**Finding the biaxial strain in the (0001) plane that gives Nb2C (CdI2 type) a target mean nearest-neighbour distance**

Using PBE in CP2K, I searched for the biaxial strain in the (0001) plane that gives Nb2C (CdI2 type) a mean nearest-neighbour distance of 2.2265 Å, within 0.0010 Å. Only the settings 0, +0.8, +1.6 and +2.4 % can be calculated here.

I start at +1.6 %, which gives 2.2200 Å. So far the result is too low, and stretching a crystal usually moves its atoms apart. I therefore tried +2.4 % next and got 2.2272 Å. This result is within the tolerance, which ends the search after two runs.